### Finding the pressure that gives VGaGe2 (R3m) a chosen lattice parameter a

Wanted is the pressure at which the lattice parameter a of VGaGe2 (R3m) comes to 2.769 Å, give or take 0.001 Å. The answer comes from calculations with LDA in CP2K. The available settings are limited to 0, 1, 2 and 3 GPa.

The first run, at 0 GPa, gives 2.791 Å. So far the value is too high. It is known that pressure usually shortens the lattice parameters. This points to 1 GPa as the next setting. The result is 2.783 Å.

By a straight line through the last two results, the target lies at about 2.7 GPa. The nearest setting available is 3 GPa. There the result is 2.769 Å. The result is close enough to the target. No further runs are needed.